The question is this. Which of 11 crystals that contain niobium has a volume per atom of 10.091 Å³, within 0.200 Å³? The volume per atom is calculated for one candidate at a time, with rSCAN in VASP.

The table gives the mean atomic mass of each candidate. These values are known in advance.

<table>
<tr><th>candidate</th><th>mean atomic mass (u)</th></tr>
<tr><td>Ti3Nb2N5 (R-3m)</td><td>40</td></tr>
<tr><td>Nb3MoN4 (P-6m2)</td><td>54</td></tr>
<tr><td>Hf2TiNbN4 (Pmn2_1)</td><td>69</td></tr>
<tr><td>TiNb2N3 (I4/mmm)</td><td>46</td></tr>
<tr><td>LiNbO3 (P4mm)</td><td>30</td></tr>
<tr><td>NbRu (CsCl type)</td><td>97</td></tr>
<tr><td>TaNb3P4 (Pmmm)</td><td>73</td></tr>
<tr><td>NbN (NiAs type)</td><td>53</td></tr>
<tr><td>TaNbC2 (P4/mmm)</td><td>74</td></tr>
<tr><td>Nb4VC2N3 (P-6m2)</td><td>49</td></tr>
<tr><td>Rb2TaNbO6 (Fm-3m)</td><td>54</td></tr>
</table>

For crystals that contain niobium, earlier results indicate that the mean atomic mass and the volume per atom tend to rise together. This informs which candidate to try. The starting candidate is NbN. The value obtained is 11.031 Å³. Too high. We move to a lower mean atomic mass and select TiNb2N3, with 46 u. There the value is 10.312 Å³. A linear estimate from the last two results points to a mean atomic mass near 44 u. The closest candidate left is Ti3Nb2N5, with 40 u. Its value is 9.956 Å³. The search is complete after three runs. This is the crystal sought.